# Finding the biaxial strain in the (100) plane that gives In12CuAg2Au (Pmm2) a chosen in-plane stress

We want the biaxial strain in the (100) plane at which In12CuAg2Au (Pmm2) has an in-plane stress of 0.997 GPa, within 0.100 GPa. To find it, runs are made with PBEsol in VASP 6.6.1. Calculations can be run only at the following settings: -1.6, -0.8, +0.8 and +1.6 %.

We begin at -0.8 %, which gives -0.580 GPa.

As things stand the result is too low. We know that more stretching needs more tensile stress, and this points towards +1.6 %. That setting gives 1.045 GPa. That is close enough to the target to count, and the search ends here.